We search 11 crystals of space group P-3m1 for a minimum direct gap of 3.1 eV, within 0.1 eV, calculating one candidate at a time with LAK in VASP 6.6.1. All structures had been relaxed with r2SCAN before the properties were calculated with a different method. Each candidate's mean atomic mass is known already. These values are listed below.

\begin{tabular}{lr}
\hline
candidate & mean atomic mass (u) \\
\hline
Pb3Se2S & 135.3 \\
LaYO3 & 55.2 \\
Zr2GeO6 & 39.0 \\
SrMg2Sb2 & 76.0 \\
SrMg2P2 & 39.6 \\
MgBe2As2 & 38.4 \\
Cs3BrCl2 & 91.6 \\
LaScAl2O6 & 33.4 \\
SrCd2Sb2 & 111.2 \\
K2PtF6 & 43.0 \\
SrMg2As2 & 57.2 \\
\hline
\end{tabular}

To decide which candidate to try, we rely on earlier results for crystals of space group P-3m1, in which those with a higher mean atomic mass mostly have a smaller minimum direct gap.

The first candidate is SrMg2As2, whose minimum direct gap comes out at 2.7 eV. The result is too low, so we pick K2PtF6, which has a lower mean atomic mass of 43.0 u. Its calculation gives 3.1 eV. This is the crystal we were looking for, so the search ends here after two runs.